We wanted to find the biaxial strain in the (0001) plane at which the strain normal to the plane of Mo2Se3S (P3m1) came to 0.6 %, within 0.1 %, and answered this with r2SCAN+D3(BJ) calculations in VASP 6.6.1. The available settings were -3, -1.5, +1.5 and +3 %, and no calculations were made between or beyond them.

We began at +3 % and obtained -1.2 %. Given a value that was too low, and given that a crystal that is stretched in a plane usually gets thinner across it, the search moved to +1.5 %. The calculation returned -0.6 %. The linear estimate from the last two runs was about -1.5 %. The closest setting available was -1.5 %, and it gave 0.7 %. The result was close enough to 0.6 %, within the tolerance, and the search stopped here.